Search among crystals that contain yttrium for a given volume per atom

Among 16 crystals that contain yttrium, which one reaches a volume per atom of 9.9 Å³ within 0.5 Å³? SevenNet-l3i5+D3(BJ) calculations in SevenNet 0.13.0 test one candidate at a time. The mean atomic mass of each candidate is already known:

```json
[
  {"candidate": "La2YAlO6 (P4/mmm)", "mean atomic mass (u)": 49.0},
  {"candidate": "YAlO3 (Imma)", "mean atomic mass (u)": 32.8},
  {"candidate": "RbY2AgF8 (P2/m)", "mean atomic mass (u)": 43.6},
  {"candidate": "YScN2 (C2/m)", "mean atomic mass (u)": 40.5},
  {"candidate": "La3YI4O4 (I4mm)", "mean atomic mass (u)": 89.8},
  {"candidate": "YGa2InO6 (P-3m1)", "mean atomic mass (u)": 43.9},
  {"candidate": "YTaO4 (P2/c)", "mean atomic mass (u)": 55.6},
  {"candidate": "YI3 (R-3)", "mean atomic mass (u)": 117.4},
  {"candidate": "LuYO3 (P3m1)", "mean atomic mass (u)": 62.4},
  {"candidate": "LaYI2O2 (Imma)", "mean atomic mass (u)": 85.6},
  {"candidate": "La2YScO6 (R3)", "mean atomic mass (u)": 50.8},
  {"candidate": "LuYTa2O8 (C2)", "mean atomic mass (u)": 62.8},
  {"candidate": "Lu2YAlO6 (R32)", "mean atomic mass (u)": 56.2},
  {"candidate": "YIn3N4 (C2/m)", "mean atomic mass (u)": 61.2},
  {"candidate": "LaLu2YO6 (Pm)", "mean atomic mass (u)": 67.4},
  {"candidate": "La5YO9 (R3)", "mean atomic mass (u)": 61.8}
]
```

The search is guided by a trend seen in earlier results for crystals that contain yttrium: where the mean atomic mass is higher, the volume per atom is mostly larger as well.

The calculation for Lu2YAlO6 comes first and yields 13.2 Å³. Since the value lies above the target, La2YAlO6 is chosen next for its lower mean atomic mass of 49.0 u. It yields 13.4 Å³. The rule of thumb fails for La2YAlO6, whose result moved away from the target. The mean atomic mass does not settle the matter alone. To lower the result, a crystal with a lower mean atomic mass is taken: YScN2 (40.5 u). Its result is 12.9 Å³. Too high, so the search moves to a lower mean atomic mass. The choice is YAlO3, with 32.8 u, which gives 10.2 Å³. Its result meets the target of 9.9 Å³ within the tolerance, and the search among the crystals ends.